# Which share of Ni replaced by Rh brings the bulk modulus of AlNi (CsCl type) to a set value

Using PET-OMAD-S in UPET, we calculate the bulk modulus of AlNi (CsCl type) at several values of the share of Ni replaced by Rh until it reaches 166 GPa, within 2 GPa. Here the available settings are 0, 25, 75 and 100 %, and results exist for no others.

The search opens with a run at 75 %, which gives 183 GPa. The value is above the target, but one run alone does not show the direction, so we try 100 % next and obtain 190 GPa. Drawing a straight line through the last two results, we expect the target near 14 %. We therefore run at 25 %, the closest available setting, and obtain 166 GPa. The result agrees with 166 GPa to within the tolerance, and no further runs are needed.

For reference, all of these runs are collected in the following table in the order they were made.

```
share replaced (%)  bulk modulus (GPa)
75                                 183
100                                190
25                                 166
```